At which pressure does Cs2SnCl6 (Fm-3m) reach a volume per atom of 29.50 Å³, within 0.20 Å³? This is answered with PET-OMAD-S calculations in UPET 0.3.1. Only the settings 0, 0.5, 1 and 2 GPa are available for calculation.

A first calculation at 0 GPa gives 30.77 Å³. The last result was too high. The relevant physical fact is that pressure lowers the volume per atom. Accordingly, 1 GPa was chosen next. This run gave 28.62 Å³.

The last two runs, joined by a straight line, point to about 0.59 GPa. The closest available setting, 0.5 GPa, gives 29.56 Å³. This result matches the target of 29.50 Å³ within the tolerance. The search ends here, after three runs.

The runs described above are summarized below in the order in which they were performed.

| pressure (GPa) | volume per atom (Å³) |
|---|---|
| 0 | 30.77 |
| 1 | 28.62 |
| 0.5 | 29.56 |